Adjustment of biaxial strain in the (0001) plane to obtain a given mean nearest-neighbour distance in ZnBeO2 (P3m1)

This section determines the biaxial strain in the (0001) plane at which the mean nearest-neighbour distance of ZnBeO2 (P3m1) reaches 1.712 Å, within 0.001 Å. The question is answered by calculations with PET-MAD-S 1.6 in UPET. For this purpose, computations are limited to the values -1.5, -0.75, 0, +0.75 and +1.5 %.

A first calculation is carried out at 0 % and returns 1.715 Å. It is known that stretching a crystal usually moves its atoms apart. As the value at this stage is too high, the search proceeds to -1.5 %, which gives 1.708 Å. According to a linear estimate from the last two runs, the target lies at about -0.64 %. The calculation is carried out at -0.75 %, the nearest available setting, and produces 1.711 Å. This value lies within the tolerance, and the search concludes.